### Looking through crystals that contain aluminium for a target value of Young's modulus

Question: which of 12 crystals that contain aluminium has a Young's modulus of 106.73 GPa, within 10.00 GPa? The Young's modulus is calculated for one candidate at a time, with PET-OMat-S+D3(BJ) in UPET 0.3.1. Listed here: volume per atom for every candidate, taken from earlier calculations.

```
candidate,structure,volume per atom (Å³)
Al2GaSe2S,Cm,23.5
AlGa4As3P2,R3m,21.8
AlGa2In2P5,C2,22.2
AlGaCl6,C2,22.8
Na4AlGaNi2F14,C2/m,12.3
AlGaInSb3,Cm,30.9
AlGa4InSb6,R3,29.9
AlGaIn3AsP4,Cm,23.7
Y2ScAlN4,P2/m,12.1
Al4Ga2Sb4AsP,P3m1,26.3
VAl3O6,R3,9.1
Al4Sb2AsP,P-42m,25.1
```

For crystals that contain aluminium, earlier results link a larger volume per atom with a lower Young's modulus in most cases. Candidates are picked with this in mind. For Al2GaSe2S, taken first, the Young's modulus is 47.68 GPa. The result is below target. Next comes AlGa4As3P2, whose volume per atom is smaller at 21.8 Å³, and it gives 106.60 GPa. This crystal fits the target, and the search ends after two runs.